To find the share of Se replaced by S at which Zn2TeSe (P-4m2) had a lattice parameter c of 5.770 Å, within 0.007 Å, a series of PBEsol calculations was run in VASP. The calculations were restricted to the settings 0, 25, 50, 75 and 100 %, and no other values were accessible.

The first value obtained, at 75 %, was 5.731 Å.

The value was too low. Since one run alone did not show which way to go, a second run followed at 50 %, giving 5.768 Å.

The search was therefore finished, having reached 5.770 Å within the tolerance.